The task is to find the strain along [110] under uniaxial stress that brings the uniaxial stress of BaSn2PbO6 (P4/mmm) to 1.7 GPa within 0.4 GPa. I use PBEsol in Quantum ESPRESSO 7.5 for each run. The settings available to me are -1.6, -0.8, +0.8 and +1.6 %, and nothing in between.

My first calculation is at -1.6 %, and the result is -3.8 GPa. So far the value is too low. From physics, more stretching needs more tensile stress. I therefore continue with -0.8 %, and the result is -1.9 GPa.

A linear estimate from the last two runs puts the target at about +0.72 %. I use the nearest setting, +0.8 %, and obtain 1.8 GPa. That is within tolerance: +0.8 % gives 1.8 GPa. I made three runs to get here.